Searching films that contain tungsten for a given surface energy

Of 12 films that contain tungsten, one is sought whose surface energy is 3.33 J/m², within 0.08 J/m². Runs use PBEsol in Quantum ESPRESSO, one candidate after another.

Each candidate has a known mean nearest-neighbour distance from earlier calculations. They are as follows.

```
candidate      crystal structure    film  mean nearest-neighbour distance (Å)
W2MoN3(11-20)              P-6m2   5.7 Å                                 2.08
AgW2(001)                   Fmmm   6.9 Å                                 2.69
Nb2WMo2(0001)               R-3m  13.8 Å                                 2.66
WSiC2(11-20)                P3m1   9.3 Å                                 1.89
WSi2(0001)                P6_222   4.4 Å                                 2.52
Nb2RuWN3(100)               Imm2   8.4 Å                                 2.06
WP2(100)                    C2/m   7.4 Å                                 2.41
TiNi4W(100)                 C2/m   3.9 Å                                 2.54
TaW3(010)                   Cmmm   4.5 Å                                 2.60
WMo6(11-20)                  R-3  17.6 Å                                 2.64
TaW(010)                    Cmme  11.5 Å                                 2.72
IrWO4(010)                  Cmmm   6.7 Å                                 1.96
```

Among films that contain tungsten, a larger mean nearest-neighbour distance has mostly gone with a higher surface energy in earlier results. The search uses this as a guide, within films that contain tungsten. Starting with Nb2RuWN3(100), the result is 1.61 J/m². Below the target, so the search moves to a larger mean nearest-neighbour distance. Nb2WMo2(0001), with 2.66 Å, gives 3.55 J/m². Linear estimate from the last two results: a mean nearest-neighbour distance of about 2.59 Å. The closest remaining candidate is TaW3(010), at 2.60 Å. It gives 3.31 J/m². This is the crystal in question, and the search ends.